This search covers 10 films with (11-20) faces that contain nitrogen. The goal is an ionisation energy of 3.428 eV within 0.100 eV, and we calculate candidates one at a time using SCAN in VASP. The geometries come from an earlier relaxation with PBEsol. From earlier calculations, the band gap is already known for every candidate:

| candidate | crystal structure | film | band gap (eV) |
|---|---|---|---|
| Ga5In3Sb2N10(11-20) | – | 8 Å, Sb at the surface | 1.58 |
| Ca2BrN(11-20) | R-3m | 7.3 Å | 1.55 |
| AlN(11-20) | wurtzite | 9.4 Å | 3.51 |
| GaInN2(11-20) | – | 8 Å, In at the surface | 1.01 |
| GaAlN2(11-20) | P3m1 | 9.4 Å | 2.70 |
| MgGeN2(11-20) | P3m1 | 6.4 Å | 1.32 |
| AlGaIn2N4(11-20) | R3m | 6.7 Å | 1.13 |
| CdSiN2(11-20) | R3m | 9.4 Å | 0.57 |
| B2PN(11-20) | P3m1 | 8.6 Å | 1.03 |
| Sc3AlN4(11-20) | R-3m | 7.8 Å | 0.51 |

For films with (11-20) faces that contain nitrogen, earlier calculations suggest that the band gap and the ionisation energy tend to rise together: a larger band gap mostly means a higher ionisation energy. That guides which candidate to try.

1. To start, we calculate CdSiN2(11-20) and get 5.148 eV.
2. The value lies above the target, and Sc3AlN4(11-20), whose band gap of 0.51 eV is smaller, is tried next. The result is 3.454 eV.

With that, the crystal we were after is found, after two runs.